# Locating the biaxial strain in the (010) plane at which VCu3Se2S2 (Cmm2) reaches a set minimum direct gap

The question for VCu3Se2S2 (Cmm2) is which biaxial strain in the (010) plane gives a minimum direct gap of 1.08 eV within 0.01 eV. Runs with PBE in SIESTA settle it. Runs are possible only at -2.4, -1.2, 0, +1.2 and +2.4 %, so the answer is limited to these settings.

We start at -2.4 % and obtain 1.24 eV. Run one was made at the edge of the available settings. Its value was too high, which leaves settings on one side only. Setting 0 % comes next and gives 1.19 eV.

Since the last step fell short, we go on to +2.4 %, which returns 1.07 eV. That meets the target of 1.08 eV within the tolerance. The search ends after three runs.